Using GPAW 26.7.0 and WC, the minimum direct gap of 12 crystals that contain sulfur is calculated candidate by candidate until one reaches 0.88 eV within 0.06 eV. These values were computed on structures relaxed beforehand with r2SCAN. The candidates, with their known mean atomic mass, are:

| candidate | mean atomic mass (u) |
|---|---|
| Zn2HgS3 (P3m1) | 71 |
| Tl3AsSe2S (Cm) | 125 |
| InTlS2 (I4/mcm) | 96 |
| LuScB2S6 (R-3) | 43 |
| Cd3HgSe2S2 (P3m1) | 95 |
| CoAsS (Pca2_1) | 55 |
| PbS (rock salt) | 120 |
| Zn3SeS2 (Cm) | 57 |
| MgSO4 (Cmcm) | 20 |
| Mg3CdTeS3 (P3m1) | 51 |
| Ag2S3 (Fdd2) | 62 |
| ScCuS2 (P3m1) | 43 |

For crystals that contain sulfur, a higher mean atomic mass mostly goes with a smaller minimum direct gap, as earlier results show. We use this to choose.

Starting with InTlS2, the calculation gives a minimum direct gap of 0.73 eV. As the value falls short of the target, the next candidate should have a lower mean atomic mass. This is Cd3HgSe2S2, at 95 u, which gives 0.15 eV. Against the rule of thumb, the result for Cd3HgSe2S2 moved away from the target, so mean atomic mass is not all that counts. The search continues. To bring the value up, the next candidate has a lower mean atomic mass: Zn2HgS3 (71 u). It returns 0.34 eV. To bring the value up, the next candidate has a lower mean atomic mass: Zn3SeS2 (57 u). It returns 1.57 eV. The last two results, joined by a straight line, point to a mean atomic mass of about 65 u. Nearest among those left is Ag2S3 (62 u), which yields 0.86 eV. With this crystal the search ends after five runs.